Selection of a crystal with a required formation energy from crystals of three elements

This entry records the search for a crystal, among 13 crystals of three elements, with a formation energy of -0.408 eV/atom, within 0.100 eV/atom. The formation energy is calculated with MACE-MPA-0 in MACE 0.3.16, one candidate at a time.

The table below shows the mean nearest-neighbour distance of each candidate, as obtained in earlier calculations.

| candidate | structure | mean nearest-neighbour distance (Å) |
|---|---|---|
| RbIO4 | F-43m | 2.080 |
| CaTi2O5 | Pmmn | 1.895 |
| Ti2N2O | Cmc2_1 | 1.874 |
| Ta4Si3C | Pm-3m | 2.457 |
| NiRuGe2 | Pmn2_1 | 2.427 |
| Cd5SeS4 | Imm2 | 2.586 |
| Hg2Ru2O7 | Fd-3m | 2.035 |
| Zn4SnSe5 | R-3m | 2.717 |
| Hg2SbBr | P3m1 | 2.899 |
| PdPtSn2 | Pmn2_1 | 2.700 |
| KPbCl3 | cubic perovskite | 3.088 |
| TiNbSe4 | Pmn2_1 | 2.551 |
| Ba3GeO5 | I4/mcm | 2.213 |

In earlier results for crystals of three elements, those with a larger mean nearest-neighbour distance have, for the most part, a higher formation energy. The selection of candidates takes this into account.

1. Calculated first, TiNbSe4 gives a formation energy of -0.820 eV/atom.
2. Too low. The search turns to Zn4SnSe5, whose mean nearest-neighbour distance of 2.717 Å is larger, and finds -0.415 eV/atom.

The deviation from the target is within the tolerance, which identifies this crystal as the one sought.